The volume per atom of SiGeO4 (Cmmm) should come to 8.861 Å³, within 0.020 Å³. The biaxial strain in the (100) plane that achieves this is sought with PBE in SIESTA. At -1, -0.5, 0, +0.5 and +1 % a run is possible, and at no other setting.

Starting at 0 % yields 9.016 Å³. Current value: too high. It is known that stretching a crystal usually gives it more volume. Accordingly, −0.5 % comes next and gives 8.941 Å³.

Drawing a straight line through the last two results puts the target at about −1.03 %. The run at −1 %, the nearest setting, gives 8.867 Å³. Here the search ends, since the result is within the tolerance.

Below, each run from the text above appears in sequence.

```
strain (%)  volume per atom (Å³)
0                          9.016
−0.5                       8.941
−1                         8.867
```